# A search of crystals that contain gallium for a given minimum direct gap

Exercise: which of 8 crystals that contain gallium has a minimum direct gap of 0.7 eV, within 0.1 eV? The minimum direct gap is calculated one candidate at a time with r2SCAN in GPAW. Structural relaxation was carried out separately, with PBE+D3(BJ), prior to these calculations. Known values of the mean atomic mass for the candidates are as follows.

```
candidate,structure,mean atomic mass (u)
Ga3InTeSe3,P3m1,86.1
LiGaBr4,Cmmm,66.0
GaCuBr4,P2/m,75.5
Ga8SeS7,P3m1,53.8
Ga3InS4,P3m1,56.5
Ga2SeS,P3m1,62.6
GaSe,R3m,74.3
Ga6TeSe3S2,P321,70.6
```

Among crystals that contain gallium, a higher mean atomic mass mostly goes with a smaller minimum direct gap, according to earlier results. The search uses this rule. A first calculation, for GaCuBr4, yields a minimum direct gap of 0.5 eV. The result falls short of the target. We therefore choose Ga6TeSe3S2, whose mean atomic mass is lower (70.6 u), and obtain 1.5 eV. The line through the two most recent results reaches the target near a mean atomic mass of 74.5 u. We take GaSe (74.3 u) and obtain 1.3 eV. After three runs, the interval for mean atomic mass has narrowed to 74.3 u to 75.5 u. This follows from the results and from the rule used to choose each candidate. Since no untried candidate lies in the interval, no further run is made. The closest value found was 0.5 eV, obtained for GaCuBr4.